Target: a volume per atom of 32.290 Å³ for Cd3Te2Se (Imm2), within 0.050 Å³. The setting varied is biaxial strain in the (010) plane, and each run is carried out with PBEsol in GPAW. Runs are possible at -1.5, -0.75, 0, +0.75 and +1.5 % and at no other setting.

The search begins with a run at 0 %. The result is 31.798 Å³. Because stretching a crystal usually gives it more volume and the current value is too low, the workflow selects +1.5 % as the next setting. It returns 32.313 Å³. This meets the target of 32.290 Å³ within the tolerance, which concludes the search.